The electron affinity of 12 films that contain oxygen is calculated one by one with LDA in GPAW 26.7.0 until one comes to 6.43 eV within 0.20 eV. Before these calculations, all structures had been relaxed with PBEsol. The table lists the band gap of every candidate, taken from earlier calculations.

<table>
<tr><th>candidate</th><th>crystal structure</th><th>film</th><th>band gap (eV)</th></tr>
<tr><td>Ga2O3(0001)</td><td>R-3c</td><td>4.5 Å</td><td>2.421</td></tr>
<tr><td>Ta2O5(110)</td><td>Cmmm</td><td>11.1 Å</td><td>2.330</td></tr>
<tr><td>ScAl5O9(0001)</td><td>–</td><td>13 Å, Sc at the surface</td><td>1.974</td></tr>
<tr><td>Al2O3(0001)</td><td>R-3c</td><td>6.5 Å</td><td>5.179</td></tr>
<tr><td>TiO2(100)</td><td>C2/m</td><td>11.7 Å</td><td>2.783</td></tr>
<tr><td>GeSnO4(001)</td><td>P2_1/c</td><td>10.2 Å</td><td>0.791</td></tr>
<tr><td>SnO2(110)</td><td>rutile</td><td>10.1 Å</td><td>0.635</td></tr>
<tr><td>TaAlO4(100)</td><td>C2/m</td><td>11.6 Å</td><td>3.715</td></tr>
<tr><td>ZnCdO2(010)</td><td>Pmc2_1</td><td>6.0 Å</td><td>1.055</td></tr>
<tr><td>NaHO(010)</td><td>P2_1/m</td><td>5.1 Å</td><td>2.453</td></tr>
<tr><td>AgBiO2(010)</td><td>C2/m</td><td>8.8 Å</td><td>1.108</td></tr>
<tr><td>SnSiO4(100)</td><td>Pmn2_1</td><td>5.9 Å</td><td>1.255</td></tr>
</table>

In earlier results for films that contain oxygen, those whose band gap is larger mostly have a smaller electron affinity. The selection follows this rule, restricted to films that contain oxygen.

First candidate: NaHO(010), giving 2.04 eV. The result falls short of the target. Next is SnO2(110), whose band gap is smaller at 0.635 eV, and it gives 6.84 eV. Linear estimate: a band gap of about 0.790 eV. The nearest remaining candidate, GeSnO4(001) (0.791 eV), gives 6.63 eV. The value lies within the tolerance, so this crystal is the answer to the search.